We require the biaxial strain in the (001) plane that brings the density of Li2Ga2Se3S (Cm) to 4.03 g/cm³ (tolerance 0.01 g/cm³). Runs were made with VASP 6.6.1 at the PBEsol level. The settings that can be calculated are -1, 0, +1 and +2 %. Values in between cannot be run.

A first calculation at 0 % yields 3.99 g/cm³.

With the current result too low, the search moves to -1 %, because stretching a crystal usually lowers its density. The new value is 4.03 g/cm³. The value falls within tolerance, which concludes the search after two runs.